The target was a volume per atom of 12.38 Å³ for CdAgPO4 (Cmcm), with a tolerance of 0.01 Å³, and the setting to find was the biaxial strain in the (001) plane. All runs used PET-OMAD-S in UPET 0.3.1. Only the settings -1.5, -1, -0.5 and 0 % were available for runs, so I could not check anything in between.

I started at -1.5 %, which gave 12.21 Å³. The result so far was too low, and stretching a crystal usually gives it more volume. That pointed to -1 % as the next setting, which gave 12.26 Å³. Drawing a straight line through the last two results put the target at roughly +0.20 %, so I ran the closest available setting, 0 %. It gave 12.38 Å³. With that run inside the tolerance, the search was complete after three runs.